We looked for a crystal among 10 crystals that contain silicon whose band gap is 1.2 eV, with a tolerance of 0.2 eV. Each candidate was calculated in turn with HSE06+D3(BJ) in VASP. The structures we used were relaxed beforehand with a different method, PBEsol.

The table below lists the mean atomic mass of each candidate, which we already know.

| candidate | structure | mean atomic mass (u) |
|---|---|---|
| SiC | P6_3mc | 20.0 |
| CdCu2SiTe4 | I-42m | 97.2 |
| SiSn | zinc blende | 73.4 |
| Li2La2Si2Pb | Cmc2_1 | 79.3 |
| SiGeN2O | P2_1 | 28.9 |
| Cd4SiS6 | Cc | 60.9 |
| SiGeO4 | P6_3mc | 27.5 |
| Mg2Si | antifluorite | 25.6 |
| Mg2SiO4 | spinel | 20.1 |
| SiC | wurtzite | 20.0 |

To pick candidates, we used a trend from earlier results for crystals that contain silicon. There, a higher mean atomic mass mostly comes with a smaller band gap. We started with SiGeN2O, which gives 5.4 eV. Since this is too high, the next candidate should have a higher mean atomic mass. We chose Li2La2Si2Pb (79.3 u) and got 0.0 eV. A linear estimate based on the last two results gives a mean atomic mass of about 68.1 u. Of the remaining crystals, SiSn is closest at 73.4 u, and its result is 1.1 eV. So this is the crystal we were looking for.